**Finding a crystal with a chosen ionisation energy among films that contain barium**

We have 8 films that contain barium and want the one whose ionisation energy is 8.2 eV, give or take 0.1 eV. Each candidate is calculated separately with HSE06 in VASP 6.6.1. The crystal structures were relaxed beforehand with r2SCAN, not with the method used for these values. Earlier calculations give the following band gaps for the candidates:

```
candidate      crystal structure    film  band gap (eV)
BaAgAs(11-20)           P6_3/mmc   9.1 Å            1.0
Ba2Si(111)          antifluorite  13.9 Å            0.5
BaCdPF(100)               P4/nmm  13.1 Å            1.8
BaNiF4(010)               Cmc2_1  21.6 Å            5.4
BaCeO3(001)                 Pnma  12.4 Å            4.0
BaAlGeF(101)              P4/nmm   3.9 Å            1.3
BaSrO2(11-20)              P-6m2   7.3 Å            1.7
BaAgBi(11-20)           P6_3/mmc   9.8 Å            0.9
```

For films that contain barium, previous results suggest that the band gap and the ionisation energy tend to rise together. So a candidate with a larger band gap is likely to have a higher ionisation energy as well. I started with BaAgBi(11-20), which gives 3.8 eV. That is too low, so the next candidate should have a larger band gap: BaNiF4(010), with 5.4 eV. It gives 8.2 eV. So this crystal is the one, found after two runs.